Calculations with PBEsol in VASP 6.6.1 tell us at which strain along [100] under uniaxial stress the volume per atom of SiGeSn2O8 (C2) equals 16.173 Å³ within 0.040 Å³. Only the settings -3, -1.5, 0, +1.5 and +3 % are available for a run, and the search stays within them.

The search begins at -1.5 %, which gives 15.560 Å³. At this point the value is too low. The next run uses 0 %, because stretching a crystal usually gives it more volume, and it gives 15.767 Å³. From a straight line through the last two points, the target lies at about +2.9 %. The nearest setting, +3 %, gives 16.151 Å³. The search ends here, since the result matches 16.173 Å³ within the tolerance.